At what biaxial strain in the (100) plane does the density of Hf2CN (P4/mmm) reach 12.766 g/cm³, within 0.030 g/cm³? Calculations with PBE in VASP 6.6.1 answer this. Each run must use one of the listed settings. These are 0, +1, +2 and +3 %.

The search begins at 0 %, with a result of 13.146 g/cm³.

We know that stretching a crystal usually lowers its density. The current value is too high. This points to +2 % as the next setting. The result is 12.761 g/cm³.

Close enough. The target of 12.766 g/cm³ is reached, and the search ends after two runs.